Which of 9 crystals that contain oxygen has a mean nearest-neighbour distance of 2.141 Å, within 0.010 Å? To find out, the mean nearest-neighbour distance is calculated with PW91 in SIESTA for one candidate at a time. As a guide, the known mean atomic mass of each candidate is collected in the table that follows.

\begin{tabular}{lrr}
\hline
candidate & structure & mean atomic mass (u) \\
\hline
ZrTi2SnO8 & Pmm2 & 36.14 \\
LiBiO2 & I4\_1/amd & 61.98 \\
InNiO3 & P6\_3/mmc & 44.30 \\
Sr2ZrNbO6 & P4/mmm & 45.54 \\
GaCuO2 & R3m & 41.32 \\
Mg5Zn3O8 & R3m & 27.85 \\
SrLaFeO4 & Cmcm & 49.48 \\
K2TaNbO6 & R3m & 44.80 \\
ZrSiO4 & I4\_1/a & 30.55 \\
\hline
\end{tabular}

For crystals that contain oxygen, earlier results link a higher mean atomic mass to a larger mean nearest-neighbour distance in most cases. The choice of the next candidate follows this rule.

The search starts with InNiO3. Its mean nearest-neighbour distance is 1.956 Å. This is too low, so a crystal with a higher mean atomic mass comes next: SrLaFeO4, with 49.48 u. It gives 2.145 Å. That matches the target of 2.141 Å within the tolerance, so this is the crystal that was looked for.